Out of 13 crystals that contain indium, we want the one with a maximum atomic spin moment of 6.8 μB within 0.2 μB. The maximum atomic spin moment comes from PBE+U calculations in VASP, done candidate by candidate. Earlier calculations give the volume per atom for each candidate, as listed below.

```
candidate	structure	volume per atom (Å³)
Sr5V2InO10	I4/mmm	14.53
V4InO10	C2/m	14.15
Ba2MnInF9	P2_1	17.01
EuInPt	Pnma	24.54
MnIn6Si2O9	Fm-3m	14.69
InNiF5	Cmcm	14.87
InCoF5	Cmcm	15.26
CrIn2NiO6	P2_1/c	10.93
Mn2Ga2In2O9	Pbam	12.13
EuAl2In2Pt4	P6_3/mmc	20.14
V4In2O9	C2/m	13.84
In2NiF8	P2_1/c	13.69
V2GaInO8	P-3m1	13.55
```

A useful guide for crystals that contain indium: in earlier results, a larger volume per atom mostly came with a larger maximum atomic spin moment. We choose candidates with this in mind.

Our first calculation is for CrIn2NiO6: 2.2 μB.

That is too low, so next we take a crystal with a larger volume per atom: Ba2MnInF9, whose volume per atom is 17.01 Å³. It gives 4.7 μB.

Too low. The next candidate is EuAl2In2Pt4, with a larger volume per atom of 20.14 Å³, and it gives 6.7 μB.

The result lies within the tolerance, so this crystal is the one we wanted.